### Searching among crystals of space group P3m1 for a crystal with a target minimum optical phonon frequency

The task is to find, among 12 crystals of space group P3m1, one with a minimum optical phonon frequency of 25 cm⁻¹ ± 5 cm⁻¹. Candidates are calculated one after another with RPBE in SIESTA. Earlier calculations give the mean nearest-neighbour distance for every candidate, as the following table shows.

| candidate | mean nearest-neighbour distance (Å) |
|---|---|
| In2SbP | 2.7007 |
| AlGaInP3 | 2.4324 |
| GaIn2As2P | 2.5721 |
| In2AsP | 2.6493 |
| In2SbAs | 2.7837 |
| CdGeN2 | 1.9796 |
| Ga3SbAs2 | 2.5672 |
| MgZnO2 | 2.0235 |
| CdHgSeS | 2.6555 |
| MgSnN2 | 2.0969 |
| MgGeN2 | 1.9228 |
| AlBN2 | 1.6572 |

Among crystals of space group P3m1, a larger mean nearest-neighbour distance has mostly gone together with a lower minimum optical phonon frequency in earlier results. The search uses this as a guide.

The first candidate is MgSnN2, with a minimum optical phonon frequency of 125 cm⁻¹. The value is too high. We move to a larger mean nearest-neighbour distance and take Ga3SbAs2 (2.5672 Å), which gives 49 cm⁻¹. A straight line through the last two results puts the target at a mean nearest-neighbour distance of about 2.7157 Å. Of the remaining candidates, In2SbP comes nearest (2.7007 Å), and it gives 40 cm⁻¹. Since the value is too high, the next crystal should have a larger mean nearest-neighbour distance. The choice is In2SbAs, at 2.7837 Å, and it yields 30 cm⁻¹. With this the search is complete. This crystal meets the target of 25 cm⁻¹ within the tolerance.